Among 13 crystals that contain phosphorus, I looked for one with a band gap of 0.5 eV, within 0.1 eV, calculating one at a time with PBEsol+D3(BJ) in PySCF 2.15.1. For the geometries, I used structures relaxed with r2SCAN. The mean atomic mass was already known for every candidate, as listed below.

```
candidate	structure	mean atomic mass (u)
Cd2GeSnAsP3	P1	73
In4SbP3	P-43m	84
AlTlPN	Pmc2_1	69
In4Sb3P	P-43m	107
Cd2Sn2AsP3	C2	79
In2SbP	P-4m2	96
Al4As3P	Amm2	45
Cd2Ge2AsP3	C2	67
K3P	Fm-3m	37
Al4SbAsP2	R3m	46
LiZnP	half-Heusler	34
InP	zinc blende	73
AlGaInP3	P3m1	51
```

The guide here was a trend from earlier results for crystals that contain phosphorus, in which a higher mean atomic mass mostly comes with a smaller band gap.

The first candidate was Cd2GeSnAsP3, and its band gap came out as 0.3 eV. To bring the value up, I chose Cd2Ge2AsP3, with a lower mean atomic mass of 67 u, and it gave 0.5 eV. Since this is within the tolerance, this crystal is the answer, found after two runs.